Setting the change in volume per atom of NaLaTi2O6 (P4/mmm) by pressure

At which pressure does the change in volume per atom of NaLaTi2O6 (P4/mmm) come to −2.5 %, within 0.2 %? Calculations with PBEsol in Quantum ESPRESSO answer this. Calculations can be carried out for 2.5, 5, 7.5 and 10 GPa only, and at no other setting.

A first calculation at 7.5 GPa returns −3.5 %. This is below the target. One run does not show which direction to go, so a second run is made at 5 GPa. It gives −2.4 %. The result meets the target of −2.5 % within tolerance. The search ends after two runs.